### Among crystals that contain titanium: a crystal with a target density

A density of 7.112 g/cm³ is wanted, within 0.200 g/cm³. The candidates are 10 crystals that contain titanium. Each is calculated in turn, with r2SCAN in VASP.

The mean atomic mass of each candidate is available beforehand. It is shown here.

\begin{tabular}{lrr}
\hline
candidate & structure & mean atomic mass (u) \\
\hline
Hf7TiC5 & Cm & 104.41 \\
TiTaNb2N4 & P3m1 & 58.83 \\
Ti2NbWSi4 & Pmm2 & 60.60 \\
TiSi2 & fluorite & 34.68 \\
Hf3TiO8 & P-43m & 59.28 \\
TiCuO2 & R3m & 35.85 \\
TiMoSiC & R3m & 45.98 \\
HfTi2WO8 & Imm2 & 48.84 \\
Ti2TaVSi8 & C222 & 46.03 \\
Na3TiCo2O6 & C2/m & 27.56 \\
\hline
\end{tabular}

For crystals that contain titanium, earlier results indicate that mean atomic mass and density mostly rise together. The candidates are chosen with this in mind.

A first calculation is made for Na3TiCo2O6. It gives 4.423 g/cm³. The result is too low. A higher mean atomic mass is therefore sought. HfTi2WO8 is chosen (48.84 u), and it gives 7.226 g/cm³. With this crystal, the search is complete after two runs.